## A target lattice parameter a among crystals of the NiAs type

Which of 11 crystals of the NiAs type has a lattice parameter a of 3.9254 Å, within 0.0300 Å? To answer this, candidates are calculated one after another with HSE06 in the unnamed code.

Each candidate's mean atomic mass is known in advance and is given in the following table.

```json
[
  {"candidate": "PtAs", "mean atomic mass (u)": 135.00},
  {"candidate": "NiSn", "mean atomic mass (u)": 88.70},
  {"candidate": "HfN", "mean atomic mass (u)": 96.25},
  {"candidate": "PdTe", "mean atomic mass (u)": 117.01},
  {"candidate": "AlAs", "mean atomic mass (u)": 50.95},
  {"candidate": "InSn", "mean atomic mass (u)": 116.76},
  {"candidate": "AlP", "mean atomic mass (u)": 28.98},
  {"candidate": "PtSb", "mean atomic mass (u)": 158.42},
  {"candidate": "MgS", "mean atomic mass (u)": 28.18},
  {"candidate": "AuSn", "mean atomic mass (u)": 157.84},
  {"candidate": "InAu", "mean atomic mass (u)": 155.89}
]
```

The next candidate was chosen using a trend from earlier results for crystals of the NiAs type: a higher mean atomic mass mostly goes with a larger lattice parameter a. For the first candidate, InSn, the result is 4.6008 Å. The value lies above the target. The next candidate, MgS, has a lower mean atomic mass of 28.18 u and gives 3.6396 Å. The last two results give a linear estimate of about 54.52 u for the mean atomic mass. Among the candidates left, AlAs is closest with 50.95 u, and its result is 3.7432 Å. A straight line through the last two results suggests a mean atomic mass near 91.00 u. Of those remaining, NiSn (88.70 u) is closest, and it gives 3.9250 Å. The result matches the target of 3.9254 Å within the tolerance, so this crystal is the one sought.